## Tuning the volume per atom of Hf2TiMoC4 (C2/m) by varying the strain along [010] under uniaxial stress

For Hf2TiMoC4 (C2/m), which strain along [010] under uniaxial stress gives a volume per atom of 11.011 Å³, to within 0.004 Å³? Calculations with PET-OMAD-S, run in UPET 0.3.1, will tell us. The runs are restricted to -1.5, -1, -0.5 and 0 %, and no other settings can be used.

At -1.5 %, the first calculation gives 10.957 Å³. At this stage the value is too low. We know that stretching a crystal usually gives it more volume, so we move to -1 % and obtain 10.985 Å³. A linear estimate from the last two runs puts the target at about -0.54 %. The nearest setting we can use is -0.5 %, giving 11.012 Å³. The target of 11.011 Å³ is met within the tolerance, and the search ends here.